The aim is to find, among 16 crystals that contain potassium, one whose band gap comes to 1.295 eV, within 0.100 eV. I ran LDA in the unnamed plane-wave code for one candidate at a time. Each candidate's volume per atom is known from earlier calculations and is given in the following table.

```
candidate,volume per atom (Å³)
KNaTaNbO6 (R3),12.09
KAu5 (P6/mmm),20.10
KCdF3 (cubic perovskite),15.95
KTiSeS (Pmm2),28.15
KNbO3 (P4mm),12.42
K3Sb (Fm-3m),34.33
K2TaNbO6 (P4/mmm),12.35
KNbO3 (R3m),12.43
K2TaNbO6 (I4mm),12.37
K3NaGa6 (I4mm),24.44
K2Ga3 (I4/mmm),25.30
Rb2KNb3O9 (P3m1),12.76
KNaGa3 (I4/mmm),23.86
KLiTaNbO6 (R3),11.82
CsK4 (C2/m),69.93
K2PdC2 (P-3m1),22.10
```

Among crystals that contain potassium, the earlier calculations mostly pair a larger volume per atom with a smaller band gap. I applied this rule only to crystals that contain potassium when choosing the next candidate.

The search began with CsK4, which gave a band gap of 0.000 eV.

Too low. I picked K3Sb next, with a smaller volume per atom of 34.33 Å³, and obtained 0.954 eV.

A straight line through the last two results puts the target at a volume per atom of about 21.61 Å³. Of the candidates left, K2PdC2 comes nearest with 22.10 Å³, and it gave 1.353 eV.

Since this result is within the tolerance, I stopped here. This is the crystal the search was for.